The search covers 9 crystals of space group R-3m, with the goal of a band gap of 4.47 eV to within 0.20 eV. Candidates are calculated one by one with r2SCAN as implemented in VASP.

The following table summarizes the formation energy of the candidates, as obtained in earlier calculations.

| candidate | formation energy (eV/atom) |
|---|---|
| TaMo3 | -0.0978 |
| Zr4HfSe10 | -1.2203 |
| PtSnO2 | -0.7428 |
| Cs4HgP2 | -0.4824 |
| LaOF | -4.2199 |
| KNaI2 | -1.7047 |
| AlCuS2 | -0.8526 |
| MgS2 | -1.0160 |
| PtGeO2 | -0.7214 |

Earlier results for crystals of space group R-3m indicate that the formation energy and the band gap mostly move in opposite directions. Candidates with a higher formation energy are therefore expected to have a smaller band gap.

The calculation for TaMo3, the first candidate, gives 0.00 eV. The value falls short of the target. The next choice is LaOF, which has a lower formation energy of -4.2199 eV/atom, and the calculation gives 4.69 eV. Since the result is above the target, a crystal with a higher formation energy is chosen next. This is KNaI2, whose formation energy is -1.7047 eV/atom, and its result is 4.45 eV. This is close enough to the target of 4.47 eV, and the search among the crystals ends here.